**Control of density in Ta5Si3 (I4/mcm) by biaxial strain in the (110) plane**

Calculations with PBEsol in GPAW 26.7.0 are used to find the biaxial strain in the (110) plane that brings the density of Ta5Si3 (I4/mcm) to 12.943 g/cm³ within 0.020 g/cm³. Calculations are available only at the following settings: -1, -0.5, 0, +0.5 and +1 %.

A first calculation at 0 % yields 13.103 g/cm³. The value so far is too high. Since stretching a crystal usually lowers its density, the next run uses +0.5 %, which gives 13.019 g/cm³. A linear estimate from the last two runs places the target near +0.95 %. The run is therefore made at +1 %, the closest available setting, and gives 12.935 g/cm³. The target of 12.943 g/cm³ is met at +1 %, with 12.935 g/cm³, after three runs.